This brief searches 14 crystals of space group P1 that contain sulfur for a band gap of 1.772 eV within 0.060 eV. Candidates are calculated one by one with PBEsol in the unnamed plane-wave code.

For each candidate, the mean nearest-neighbour distance from earlier calculations is as follows.

```
candidate      mean nearest-neighbour distance (Å)
Zn2Cd4Te5S                                   2.593
K4Se3S3                                      2.586
ZnGa2CdCu2S6                                 2.293
GeSn3Se2S6                                   2.358
GaAg2BSeS3                                   2.133
ScAlCu2SeS3                                  2.297
Ge6Se7S5                                     2.287
ZrHf3S8                                      2.507
In2Se2S                                      2.522
Ge3SnSe2S6                                   2.268
AlInCu2SeS3                                  2.311
Ga2CuAgTe2SeS                                2.407
ZnHg2SeS2                                    2.414
ScAlGa4In2S12                                2.361
```

Among crystals of space group P1 that contain sulfur, a larger mean nearest-neighbour distance has mostly gone with a smaller band gap in earlier results. The choice follows this.

Starting with In2Se2S, the calculated band gap is 1.092 eV. Too low, so the search moves to a smaller mean nearest-neighbour distance and takes ScAlGa4In2S12, with 2.361 Å. The result is 1.150 eV. The last result is too low, so a crystal with a smaller mean nearest-neighbour distance comes next: Ge3SnSe2S6, at 2.268 Å. It gives 1.805 eV. The search ends with Ge3SnSe2S6: 1.805 eV, within tolerance, after three runs.